Using VASP 6.6.1 with HSE06, we search for the share of F replaced by H at which CaF2 (fluorite) has a band gap of 6.19 eV, to within 0.07 eV. Runs can be done at 0, 37.5, 50, 87.5 and 100 %, but not at any setting in between or beyond.

Our starting point is 100 %, which gives 1.11 eV. The first run used the setting at one end of the range, and its value came out too low. That leaves only settings on one side, so the next run uses 87.5 %. It gives 2.17 eV. A linear estimate from the last two runs points to about 40 %. We use 37.5 %, the nearest setting we can run, and obtain 6.35 eV. The runs at 37.5 % and 87.5 % fall on either side of the target. A run at 50 %, in between, gives 6.18 eV. This lies within the tolerance, and we stop here after four runs.

The following table gathers the runs above, listed in the sequence in which they were performed.

| share replaced (%) | band gap (eV) |
|---|---|
| 100 | 1.11 |
| 87.5 | 2.17 |
| 37.5 | 6.35 |
| 50 | 6.18 |